Selection by volume per atom among crystals that contain tin

Target for this search: a volume per atom of 12.8 Å³, within 0.6 Å³, among 14 crystals that contain tin. The candidates are calculated one by one with LDA in SIESTA 5.4.2.

For all candidates, the mean atomic mass is available in advance. The values are as follows.

| candidate | structure | mean atomic mass (u) |
|---|---|---|
| ZrSi2SnSO7 | Cm | 34 |
| SnPb2S3 | I4/mmm | 105 |
| SnSe | Cmcm | 99 |
| SnPb2O3 | P2_1/m | 97 |
| Nb2WSnSe8 | Imm2 | 93 |
| TiSnS4 | Imma | 49 |
| Ge3Sn | Cmcm | 84 |
| SnTe | R-3m | 123 |
| Ge3Sn3Te3SeS2 | Cm | 92 |
| SiGe2SnO8 | Pmmm | 35 |
| ScTaSn2O6 | Pmm2 | 56 |
| Sn2SeS3 | Pmn2_1 | 69 |
| Si7Ge3SnC5 | Pm | 37 |
| Sn4TeSe2S | Pmm2 | 99 |

The choice is guided by a trend seen in earlier results for crystals that contain tin: where the mean atomic mass is higher, the volume per atom is mostly larger as well.

Starting with Si7Ge3SnC5, the result was 13.6 Å³.

Too high. Following the rule of thumb, ZrSi2SnSO7 was chosen next for its lower mean atomic mass of 34 u, and it gave 12.3 Å³.

The result matches the target of 12.8 Å³, so this is the crystal that was looked for. The search took two runs.